## A crystal with a chosen formation energy among crystals of space group C2

Among 15 crystals of space group C2, one with a formation energy of -0.473 eV/atom is sought. The tolerance is 0.100 eV/atom. Candidates are calculated one after the other with MACE-MPA-0 in MACE 0.3.16. Each candidate already has a calculated mean nearest-neighbour distance. The values are as follows.

```
candidate      mean nearest-neighbour distance (Å)
AgAuSn3                                       2.86
Al2Au2SeS3                                    2.34
Na3LiAl4O8                                    1.89
Co3W2Mo3                                      2.52
Al2B4P3N3                                     1.76
Zn3Si2GeP6                                    2.32
ScInSi2O7                                     1.73
KInP2O7                                       1.71
TiWSi2Ge2                                     2.58
LiTaNbAgO6                                    2.03
LiSbTe2                                       2.98
Ga6AsP5                                       2.39
TaNbN2                                        2.22
Ta2NbSi3Ge3                                   2.64
Na2AlGaSi4O12                                 1.74
```

Earlier results for crystals of space group C2 show a trend. Those with a larger mean nearest-neighbour distance mostly have a higher formation energy. This guides the choice. The rule applies only to crystals of space group C2.

LiTaNbAgO6 is calculated first. Its formation energy is -2.355 eV/atom.

The value falls short. A larger mean nearest-neighbour distance should help. AgAuSn3 has 2.86 Å and gives -0.048 eV/atom.

The last two results define a straight line. It reaches the target at a mean nearest-neighbour distance of roughly 2.71 Å. Ta2NbSi3Ge3, at 2.64 Å, is the nearest remaining crystal. It yields -0.372 eV/atom.

A linear estimate from the last two results points to a mean nearest-neighbour distance near 2.57 Å. The closest candidate left is TiWSi2Ge2, with 2.58 Å. Its result is -0.289 eV/atom.

Against the rule of thumb, TiWSi2Ge2 moved the value away from the target. The mean nearest-neighbour distance does not settle everything. The search carries on. To bring the value down, a crystal with a smaller mean nearest-neighbour distance is taken: Ga6AsP5, at 2.39 Å. Its result is -0.420 eV/atom.

This is the crystal sought. The search is complete.